A series of vdW-DF-cx calculations in SIESTA 5.4.2 was undertaken to establish the pressure at which the density of CoSi2 (fluorite) lies within 0.030 g/cm³ of 5.055 g/cm³. Calculations can be carried out only at the following settings: 0, 5, 10, 15 and 20 GPa.

The initial run was made at 10 GPa and produced 5.220 g/cm³. The value obtained so far is too high. Since pressure raises the density, the next run was made at 5 GPa, which gives 5.100 g/cm³. The direction of the last step was correct, but its size was not sufficient. Proceeding further to 0 GPa gave 4.975 g/cm³. No setting was found. The settings 0 GPa and 5 GPa are neighbours, and their results enclose the target of 5.055 g/cm³, but each lies outside the tolerance. The result of 5 GPa, 5.100 g/cm³, is the closer one. By linear interpolation, the target corresponds to approximately 3.2 GPa.